Calculations with PBEsol in GPAW 26.7.0 are made one candidate at a time, to find which of 15 crystals of space group P3m1 that contain tin has a maximum zone-centre phonon frequency without LO shift of 370 cm⁻¹, within 30 cm⁻¹. Earlier calculations already give the bulk modulus of each candidate, as the table shows.

| candidate | bulk modulus (GPa) |
|---|---|
| Si3Ge3Sn2 | 67 |
| ZnSnSeS | 25 |
| Ge2SnTe2Se | 45 |
| Si3SnC4 | 193 |
| Ge2SnS3 | 52 |
| Ge2SnSe3 | 50 |
| Si2Ge2SnC | 91 |
| Ge2SnTe3 | 42 |
| Sn2PbTe2Se | 49 |
| Si2SnC3 | 185 |
| GeSn2Te2Se | 45 |
| ZnSnN2 | 143 |
| Ge2SnSe2S | 49 |
| Si5Sn | 80 |
| SiGe4Sn | 65 |

A useful pattern holds for crystals of space group P3m1 that contain tin in earlier results: a higher bulk modulus mostly comes with a higher maximum zone-centre phonon frequency without LO shift.

The search starts with Si5Sn, which gives 484 cm⁻¹. Too high, then. Next is Ge2SnSe3, whose bulk modulus of 50 GPa is lower, and it yields 189 cm⁻¹. A linear estimate aims at a bulk modulus of about 68 GPa, and Si3Ge3Sn2, at 67 GPa, is the nearest candidate remaining. It gives 401 cm⁻¹. By a linear estimate from the last two results, the target lies near a bulk modulus of 65 GPa. The closest remaining candidate is SiGe4Sn, at 65 GPa, which yields 379 cm⁻¹. This crystal fits, and the search ends here.